Calculations with PBEsol in VASP are made, one candidate after another, to find which of 12 crystals of 5 elements reaches an effective electron mass of 0.461 mₑ within 0.100 mₑ.

Previous calculations have established the band gap of all candidates. The values are collected in the table that follows.

```
candidate      structure  band gap (eV)
Sc2NbPb4BiO12       Pmm2           0.79
Ba2SrHf2TiO9        Cmmm           2.55
BaSr3Mg2P3Cl3         Cm           0.48
HfSiGeSnO8           I-4           2.72
Zn3Be3TeSe3S2       P31m           2.46
Al5InSbAs3P2          Cm           0.74
SrLiAlIn2P4        P-42m           0.65
Na8Tl2Br2ClF7         Pm           0.73
AlInAg2W4O16          P2           1.87
BaSrH3NO6            P-6           2.74
LaScTaNbO8            P2           3.53
AlGa2In2As2P3         Cm           0.84
```

For crystals of 5 elements, previous results indicate that the effective electron mass is mostly larger where the band gap is larger. The choice of the next candidate is based on this trend. The first candidate is Ba2SrHf2TiO9, for which the effective electron mass comes out as 0.727 mₑ. As the result exceeds the target, the next candidate should have a smaller band gap. Zn3Be3TeSe3S2, with 2.46 eV, gives 0.449 mₑ. This crystal is the one sought, and the search concludes after two runs.